The aim is to find, among 11 crystals that contain selenium, one with a band gap of 0.687 eV, within 0.070 eV. Candidates are calculated one by one with GLLB-SC in GPAW 26.7.0. The geometries used here were relaxed with LDA in an earlier step.

For guidance, the mean atomic mass of each candidate is given here.

| candidate | mean atomic mass (u) |
|---|---|
| ZnCdSe2 (P3m1) | 83.93 |
| SrTiSeO2 (Pmm2) | 49.29 |
| TlBiTeSe (R3m) | 154.98 |
| Pb3TeSe2 (C2/m) | 151.19 |
| Cd6Hg2Te6SeS (R3m) | 122.02 |
| CuBiSeO (P4/nmm) | 91.87 |
| Zn5CdTeSe3S2 (Cm) | 72.33 |
| Cd6TeSe5 (R3) | 99.74 |
| Mg3Cd4HgSe8 (Pm) | 84.68 |
| Zn4SeS3 (P3m1) | 54.58 |
| Cd2TeSe (P3m1) | 107.85 |

In earlier results for crystals that contain selenium, those with a higher mean atomic mass mostly have a smaller band gap. The choice of candidate follows this trend.

1. The first candidate is SrTiSeO2, with a band gap of 2.324 eV.
2. A higher mean atomic mass should lower the result, so Cd6Hg2Te6SeS (122.02 u) follows and gives 0.866 eV.
3. Too high, so the search moves to a higher mean atomic mass and takes Pb3TeSe2 (151.19 u), which yields 0.687 eV.

This crystal fits the target, and no further candidates are needed.